**Finding the biaxial strain in the (100) plane at which Ge3Sn (P-4m2) reaches a given volume per atom**

The task is to determine at which biaxial strain in the (100) plane the volume per atom of Ge3Sn (P-4m2) comes to 26.6 Å³ within 0.1 Å³. Each run is a GFN1-xTB calculation in tblite 0.8.0. Runs are available only at -1, 0, +1 and +2 %, and no intermediate settings may be used.

A first calculation at −1 % yields 25.8 Å³. At this stage the value is too low. It is known that stretching a crystal usually gives it more volume, and so the setting 0 % should bring the value closer to the target. The run gives 26.1 Å³. A linear estimate from the last two points puts the target at roughly +1.7 %, so the next run is at +2 %, the nearest setting we can use. It yields 26.6 Å³. This falls within the tolerance, and with it the search ends after three runs in all.